### Tuning the ionisation energy of SiGe (zinc blende) through the thickness of a hydrogen-capped film with (110) faces

To see where the ionisation energy of SiGe (zinc blende) comes to 4.560 eV within 0.030 eV, I varied the thickness of a hydrogen-capped film with (110) faces and calculated each case with PBEsol in Quantum ESPRESSO 7.5. Of all the settings, only 3.9, 7.8, 11.7 and 15.7 Å are open to me for runs.

I began with 11.7 Å, which gave 4.437 eV. This was too low. To see which way the value moves, I ran 15.7 Å as well and got 4.397 eV.

This made things worse, so I went the other way, to 7.8 Å, and found 4.543 eV. That falls within the tolerance, so I did not need further runs. It took three runs in all.